**Which of the crystals that contain fluorine has the wanted minimum direct gap**

There are 12 crystals that contain fluorine to choose from, and the goal is a minimum direct gap of 1.536 eV within 0.200 eV. Candidates are calculated in turn with PBEsol in VASP.

Here is the formation energy of each candidate, taken from earlier calculations:

| candidate | formation energy (eV/atom) |
|---|---|
| CaZnSbF (P4/nmm) | -1.722 |
| NaF (rock salt) | -2.717 |
| TiNF (half-Heusler) | -1.933 |
| CsRbMg2F6 (P4/mmm) | -3.261 |
| Na3SeO4F (I4/mcm) | -1.634 |
| LiZn5O3F5 (R3m) | -1.986 |
| SnF3 (Fm-3m) | -2.417 |
| K2PtF6 (P-3m1) | -2.161 |
| MgZnF4 (Cmmm) | -2.933 |
| Na3Cl2F (I4/mmm) | -2.056 |
| PdF4 (I4_1md) | -1.194 |
| LaOF (R-3m) | -3.930 |

In earlier results for crystals that contain fluorine, the formation energy and the minimum direct gap mostly move in opposite directions. A higher formation energy therefore points to a smaller minimum direct gap, and that guides the choice.

First up is Na3Cl2F. Its minimum direct gap comes out at 4.873 eV. Too high. The next candidate is PdF4, whose formation energy is higher at -1.194 eV/atom, and it gives 0.782 eV. Linearly, the last two results point to a formation energy near -1.353 eV/atom. The next candidate is Na3SeO4F, whose formation energy of -1.634 eV/atom is nearest, and it gives 3.542 eV. No hit this time. The computed values point to a formation energy between -1.634 eV/atom and -1.194 eV/atom for the crystal we are after, and no remaining candidate sits in that range. PdF4 came closest with 0.782 eV.